The task was to determine the shear strain between [001] and [100] that brings the mean nearest-neighbour distance of Ti3Al4Mo3 (Amm2) to 2.5468 Å within 0.0004 Å. I used optB88-vdW in VASP 6.6.1 for this. The calculations can only be carried out at 0, +1.12, +2.25 and +3.38 %, so the answer is limited to these settings.

The first run, at +3.38 %, gave 2.5441 Å.

+2.25 % was tried next, because the first run, made at the end of the range of settings, gave a value that was too low and left candidates on one side only. It gave 2.5468 Å. With this result the target is met within the tolerance, after two runs.